### Screening crystals of space group R-3m for a chosen Young's modulus

The question is which of 8 crystals of space group R-3m has a Young's modulus of 296.3 GPa, within 20.0 GPa. The Young's modulus is calculated for one candidate at a time with PET-OMAD-S in UPET 0.3.1. The table below lists the formation energy for each candidate, taken from earlier calculations.

| candidate | formation energy (eV/atom) |
|---|---|
| MoSiN2 | -0.48 |
| Ca4Au2PbBi | -0.74 |
| YHf2B6 | -0.90 |
| Sn4TeS3 | -0.41 |
| ZrTi2B6 | -1.08 |
| Zr2AlRh4Pb | -0.75 |
| GaAuTe2 | -0.12 |
| Rb3Y2P3 | -0.44 |

Among crystals of space group R-3m, earlier results indicate that a higher formation energy usually goes with a lower Young's modulus. That trend is used to guide the search.

Starting with ZrTi2B6, the calculation gives 504.8 GPa.

As the result lies above the target, the search continues with Zr2AlRh4Pb, where the formation energy is higher at -0.75 eV/atom, and obtains 78.0 GPa.

A linear estimate from the last two results points to a formation energy of roughly -0.92 eV/atom. The nearest remaining crystal is YHf2B6 (-0.90 eV/atom), and its result is 440.9 GPa.

Unfortunately this one ends without a hit. Every result so far, read together with the rule that steered the search, points to a formation energy between -0.90 eV/atom and -0.75 eV/atom, and none of the candidates we haven't tried yet lies in that range. For the record, YHf2B6 came closest to 296.3 GPa with 440.9 GPa.